The task is to find a minimum direct gap of 4.222 eV, within 0.100 eV, among 13 crystals that contain lutetium. Candidates are calculated one at a time using HSE06 in the unnamed plane-wave code. Structures used here come from earlier relaxations with PBEsol.

For every candidate, the mean atomic mass is known beforehand and given below.

<table>
<tr><th>candidate</th><th>mean atomic mass (u)</th></tr>
<tr><td>Lu2MgHfO6 (R3)</td><td>64.9</td></tr>
<tr><td>LuAl2GaO6 (R3)</td><td>39.5</td></tr>
<tr><td>LuYO2F2 (R3m)</td><td>55.6</td></tr>
<tr><td>LuScAl2O6 (I-42m)</td><td>37.0</td></tr>
<tr><td>LuGaO3 (C2/m)</td><td>58.5</td></tr>
<tr><td>LuBi2ClO4 (P4/mmm)</td><td>86.5</td></tr>
<tr><td>Lu4TeSeC2 (R3m)</td><td>116.3</td></tr>
<tr><td>LaLuIn2O6 (R32)</td><td>64.0</td></tr>
<tr><td>BaLuIO2 (Cmcm)</td><td>94.2</td></tr>
<tr><td>LaLu3O6 (P3m1)</td><td>76.0</td></tr>
<tr><td>LuTaO4 (P2_1)</td><td>70.0</td></tr>
<tr><td>LuScTa2O8 (Cm)</td><td>59.2</td></tr>
<tr><td>Lu4Y2O9 (R3)</td><td>68.1</td></tr>
</table>

Among crystals that contain lutetium, a higher mean atomic mass has mostly gone with a smaller minimum direct gap in earlier results, and the search uses this as a guide.

The first result, for LuGaO3, is 4.702 eV. To bring the value down, the next candidate has a higher mean atomic mass. This is Lu2MgHfO6 at 64.9 u, giving 6.344 eV. Lu2MgHfO6 did not follow the expected trend: its result lies further from the target. Other factors besides the mean atomic mass matter, and the search continues. Since the value is above the target, we turn to BaLuIO2, with a higher mean atomic mass of 94.2 u. It returns 4.151 eV. This is within the tolerance, so this crystal is the one sought.